Using PET-OMAD-S in UPET, we search for the strain along [11-20] under uniaxial stress that gives Al3GaO6 (R3) a uniaxial stress of -6.99 GPa, within a tolerance of 0.70 GPa. Calculations can be done at -2, -1, +1 and +2 % and at no other settings.

The first run, at -1 %, gives -3.61 GPa.

We are too high at the moment. Recall that more stretching needs more tensile stress. Following that, we try -2 % next, which gives -7.25 GPa.

That meets the target, so we stop after two runs.

Between the runs, interpolation suggests -6.99 GPa is reached precisely at about -1.93 %.